The aim is to find, among 8 crystals that contain bismuth, one with a formation energy of -1.6526 eV/atom to within 0.0600 eV/atom. Each candidate was calculated in turn with PBE in VASP 6.6.1.

For each candidate, the volume per atom from earlier calculations is as follows:

```
candidate         structure  volume per atom (Å³)
Ba3Mg2Hf3Bi10          Amm2                 30.81
SnBi              NiAs type                 32.65
TiZnBi2O6              P4mm                 14.05
Au2BiSbS4                Cc                 33.87
VBiO3                  P4mm                 12.65
Ca2TaBiO6              I4/m                 14.46
YRuBi          half-Heusler                 24.69
BaCo2BiSb            P4/nmm                 22.84
```

The choice is guided by earlier results for crystals that contain bismuth: in these, a larger volume per atom usually comes with a higher formation energy. The search starts with YRuBi, giving -0.2577 eV/atom. Too high. A smaller volume per atom should help, so VBiO3 (12.65 Å³) comes next, giving -1.6770 eV/atom. This is the crystal sought, so the search ends here.